# CoRh (R-3m): determination of the pressure required for a specified mean nearest-neighbour distance

This memo sets out a search for the pressure giving CoRh (R-3m) a mean nearest-neighbour distance of 2.5511 Å within 0.0020 Å, using PBEsol calculations in VASP. For this study, calculations are possible at 0, 4, 8 and 12 GPa and at no other setting.

The initial run was made at 0 GPa and gave 2.5669 Å. The result stands too high, and pressure usually brings the atoms closer together. On that basis 8 GPa is chosen next and gives 2.5352 Å. Drawing a straight line through the two most recent results puts the target near 4.0 GPa. At 4 GPa, the closest available setting, the result is 2.5509 Å. This meets the target of 2.5511 Å within tolerance. The search is complete after three runs.